### Searching crystals of space group P2_1 for a wanted band gap

The target was a band gap of 3.1 eV, within 0.2 eV. The candidates were 12 crystals of space group P2_1. I calculated one at a time, with HSE06@PBE in GPAW 26.7.0. I didn't relax the structures with the method used here. They had been relaxed with r2SCAN beforehand. Each candidate's mean atomic mass was already available:

| candidate | mean atomic mass (u) |
|---|---|
| WMoO6 | 47 |
| Mg2SiSnN4 | 31 |
| SiGeSn2O8 | 39 |
| SiGeN2O | 29 |
| Ru2SiGe | 76 |
| YNbO4 | 41 |
| La2YAlO6 | 49 |
| Rb2B2SeS5 | 43 |
| SiGeP2O | 36 |
| SiGeAs2O | 53 |
| Mg2SiGeN4 | 26 |
| NaAgGeS3 | 50 |

For crystals of space group P2_1, earlier results show a clear trend. A higher mean atomic mass usually means a smaller band gap. So I picked candidates with that in mind. The first candidate was YNbO4. Its band gap came out at 4.7 eV. Too high. Next was SiGeAs2O, with a higher mean atomic mass of 53 u. The result was 1.5 eV. From the last two results, a linear estimate suggests a mean atomic mass of about 47 u. So I ran WMoO6, whose mean atomic mass of 47 u is closest. That gave 3.0 eV. That matches 3.1 eV within the tolerance. This is the one. It took three runs.